## Search over strain along [11-20] under uniaxial stress for a target density of MgCo6Ge6 (P6/mmm)

I searched for the strain along [11-20] under uniaxial stress that gave MgCo6Ge6 (P6/mmm) a density of 8.11 g/cm³ within 0.01 g/cm³, calculating each setting with PET-OMAD-S in UPET. Only the settings 0, +1.2, +2.4 and +3.6 % were available for runs, so I could not check anything in between.

The first run, at +1.2 %, gave 8.16 g/cm³.

Since stretching a crystal usually lowers its density and the current value was too high, the next run went to +2.4 %. That run gave 8.11 g/cm³.

That matched the target of 8.11 g/cm³ within the tolerance, so I stopped.